At what share of P replaced by As does the volume per atom of Mg2GeSnP4 (I-4) reach 26.1 Å³, to within 0.1 Å³? We answer this with calculations using PBEsol in the unnamed code. Only the settings 0, 25, 50, 75 and 100 % are open to calculation, so the search proceeds over this list alone.

A first calculation at 50 % yields 24.6 Å³. The value is below the target. Since one run alone does not show the direction, we try 75 % next and obtain 25.3 Å³. The value moved the right way, though not far enough. A run further on, at 100 %, gives 26.0 Å³. The result is within the tolerance of the target, so we stop here, having made three runs.